### Solving for strain along [0001] under uniaxial stress: the volume per atom of ZnS (wurtzite)

The task: find the strain along [0001] under uniaxial stress at which ZnS (wurtzite) has a volume per atom of 19.659 Å³, to within 0.005 Å³. We compute with Stillinger-Weber in LAMMPS 22 Jul 2025. The set of possible settings consists of -3, -2, -1 and 0 % and nothing in between.

We begin with 0 %. The result is 19.749 Å³.

We know that stretching a crystal usually gives it more volume. With the current value too high, this points to -1 %, which yields 19.703 Å³.

A linear estimate puts the target at about -2.0 %. The closest available setting is -2 %, which yields 19.671 Å³.

The value approaches the target without reaching it, so we run at -3 %. The result is 19.657 Å³.

This matches the target 19.659 Å³ within the tolerance, so no further run is needed. The search uses four runs.

If we interpolate between the runs, the value reaches exactly 19.659 Å³ at about -2.86 %.